## Finding the pressure that gives ScAlGa2O6 (Cm) a target lattice parameter c

To find the pressure that brings the lattice parameter c of ScAlGa2O6 (Cm) to 6.3618 Å (within 0.0040 Å), I ran a series of PBE calculations in VASP 6.6.1. The only settings I can do runs at are 0, 2.5, 5 and 10 GPa.

My first run was at 0 GPa, which gives 6.4490 Å. So far the value is too high. We know that pressure usually shortens the lattice parameters, so the next setting I tried was 2.5 GPa. It gave 6.4186 Å. From a linear estimate on the last two runs, the target should be at about 7.2 GPa. I went with 5 GPa, the nearest option, and it gives 6.3974 Å. Linearly, the last two runs point to about 9.2 GPa. I used 10 GPa, the nearest available setting, which comes out at 6.3622 Å. This one is on target: 10 GPa gives 6.3622 Å. In total I needed four runs.